Target: a lattice parameter a of 3.22 Å for SnC (wurtzite), with a tolerance of 0.01 Å. We vary the share of Sn replaced by Ge and calculate each case with PET-OMAD-S+D3(BJ) in UPET. Only 0, 16.7, 50, 83.3 and 100 % are possible settings for a run here.

The first run, at 100 %, gives 3.20 Å. The first run used a setting at the end of the range. Its result was too low. Only settings on one side remain. The next run uses 50 %. It gives 3.37 Å. Since 50 % and 100 % bracket the target, the next run is at 83.3 %, between them: 3.26 Å. So the search ends without a match. 83.3 % and 100 % are adjacent settings that bracket 3.22 Å, but neither is close enough. Of the two, 100 % is closer, giving 3.20 Å. A linear estimate puts the crossing at about 94 %.